For BN (zinc blende), we searched for the biaxial strain in the (110) plane at which the band gap equals 4.00 eV to within 0.01 eV, using PBEsol as implemented in Quantum ESPRESSO. The setting can take only the values 0, +1, +2 and +3 %, and no other values were available for the calculations.

The search begins at +2 %, with a result of 4.09 eV. The value is above the target. Since one run alone cannot tell us which way to go, we tried 0 % next and obtained 4.29 eV.

The linear estimate based on the last two runs is about +2.9 %. At +3 %, the nearest setting available, the result is 4.00 eV. With this, the target of 4.00 eV is met within the tolerance, and the search is finished after three runs.